## Finding the thickness of a film with (110) faces that gives AlAs (zinc blende) a chosen mean nearest-neighbour distance

The question is at which thickness of a film with (110) faces the mean nearest-neighbour distance of AlAs (zinc blende) reaches 2.461 Å, within 0.002 Å. We answer it with PBE calculations in the unnamed code. For this question, only the settings 4.1, 10.1, 16.2 and 22.3 Å are open to us in the runs.

The starting point is 16.2 Å, with a result of 2.466 Å. That is too high. With one run we cannot tell which way to go, so a second run is made at 22.3 Å. It gives 2.469 Å.

Wrong direction. A run on the other side, at 10.1 Å, gives 2.461 Å. The target is reached within the tolerance after three runs, and the search is complete.